Calculations with HSE06@PBE in GPAW were used to find the strain along [010] under uniaxial stress at which NaHO (Cmcm) attains a band gap of 4.725 eV, within 0.007 eV. Before the present calculations, all structures had been relaxed using PBE. Only the values -4.5, -3, -1.5 and 0 % can be sampled in the calculations.

A first run was made at 0 % and gave 4.576 eV. Since the first run, at the outermost setting, gave too low a value, only one direction was left open. Accordingly, −1.5 % was examined next, and 4.625 eV was obtained.

A straight line through the last two runs reaches the target at about −4.6 %. The nearest available setting, −4.5 %, gave 4.724 eV. As this falls within the tolerance, no further settings were examined.